The pressure at which the mean nearest-neighbour distance of ZrN (rock salt) reaches 2.279 Å, within 0.001 Å, is sought by calculations with r2SCAN in the unnamed code. The available settings are limited to 0, 2.5, 5, 7.5 and 10 GPa.

The initial calculation is performed at 0 GPa and yields 2.293 Å. Because pressure usually brings the atoms closer together, and the value so far is too high, the search was moved to 2.5 GPa. A value of 2.286 Å was found. A linear estimate from the last two runs places the target at about 5.0 GPa. The run is made at 5 GPa, the nearest available setting, and gives 2.279 Å. This is within the tolerance, and the search ends after three runs.